## Crystals of space group F-43m that contain sulfur: locating a crystal with a prescribed lattice parameter a

To identify a crystal with a lattice parameter a of 10.023 Å (tolerance 0.100 Å) among 13 crystals of space group F-43m that contain sulfur, PBE calculations were run in Quantum ESPRESSO 7.5 for one candidate at a time.

The following table gives the mean atomic mass of each candidate, which was available beforehand.

```
candidate	mean atomic mass (u)
Cr4FeCuS8	41.7
ZnSO4	26.9
Mn4GeS8	42.2
BaSnSO6	42.7
BeSO4	17.5
NiCuRh4S8	56.5
Ni4GeS8	43.4
BaPbSO6	52.5
Cr4GaCuS8	42.7
BaSrCrBiS6	67.8
SiSnS4	45.8
CuSO4	26.6
SnTeS	92.8
```

The choice was guided by earlier results for crystals of space group F-43m that contain sulfur, in which a higher mean atomic mass mostly went with a larger lattice parameter a.

The first candidate was NiCuRh4S8, for which the lattice parameter a came out as 9.797 Å. As the last result was too low, the search moved to a higher mean atomic mass and took BaSrCrBiS6 (67.8 u), giving 10.008 Å. This value agreed with the target of 10.023 Å within the tolerance, and the crystal was taken as the one sought.